Search among crystals of space group I4/mcm for a target Debye temperature

The question is which of 10 crystals of space group I4/mcm has a Debye temperature of 449 K, within 10 K. The Debye temperature is calculated for one candidate at a time with PBEsol in the unnamed plane-wave code.

For reference, volume per atom is listed below for all candidates, taken from calculations made earlier.

```
candidate  volume per atom (Å³)
Th2Pd                     25.48
Ba3GaO5                   16.66
Th2InH4                   13.69
Th2AlH4                   13.14
SrTaNO2                   12.78
Th2GaH4                   12.86
Ta2Co                     15.06
In2Ir                     19.64
Th2Sn                     29.96
CoGe2                     13.54
```

The candidates were chosen with the help of a trend seen in earlier results for crystals of space group I4/mcm: where the volume per atom is larger, the Debye temperature is mostly lower. First, Ta2Co is tried, giving 317 K. The result is below the target. SrTaNO2, whose volume per atom is smaller (12.78 Å³), is calculated next, and 557 K is obtained. The linear estimate from the last two results is a volume per atom of about 13.81 Å³. The remaining candidate nearest to that is Th2InH4, at 13.69 Å³, and it gave 353 K. Since the value is too low, a smaller volume per atom is looked for. Th2GaH4 (12.86 Å³) is chosen and gives 362 K. Search outcome: no match. According to the guiding rule and the values computed so far, the wanted crystal should have a volume per atom in the range 12.78 Å³ to 12.86 Å³. No candidate left untested falls within this range. The closest value, 362 K, was given by Th2GaH4.